## Searching among crystals that contain tungsten for a chosen mean nearest-neighbour distance

Here the search runs over 12 crystals that contain tungsten: the aim is a mean nearest-neighbour distance of 1.806 Å, within 0.040 Å, and each candidate is calculated on its own with PET-OMat-S in UPET. For every candidate, the mean atomic mass is known in advance:

| candidate | mean atomic mass (u) |
|---|---|
| W6C5 (C2/m) | 105.74 |
| WMo2 (P4/mmm) | 125.25 |
| NbW2O8 (Amm2) | 53.51 |
| HfW2SiO10 (Pmm2) | 52.45 |
| VW (P4/nmm) | 117.39 |
| WSO6 (P6/mmm) | 38.99 |
| Rh2WMo (P4/mmm) | 121.40 |
| TiAl2Co2W (Pm) | 67.26 |
| NbVW2Si4Ge4 (Pmmm) | 76.20 |
| Ta2Nb2WGe5 (R-3m) | 109.47 |
| Cr2WSi6 (C222) | 50.70 |
| NbCr2WN2 (P4mm) | 68.13 |

For crystals that contain tungsten, past results indicate that the mean atomic mass and the mean nearest-neighbour distance tend to rise together. A higher mean atomic mass therefore points to a larger mean nearest-neighbour distance, which informs the next choice.

The first candidate is NbVW2Si4Ge4, with a mean nearest-neighbour distance of 2.648 Å. To bring the value down, the next choice has a lower mean atomic mass: WSO6, at 38.99 u, giving 1.783 Å. That settles it: this is the crystal that meets the target of 1.806 Å.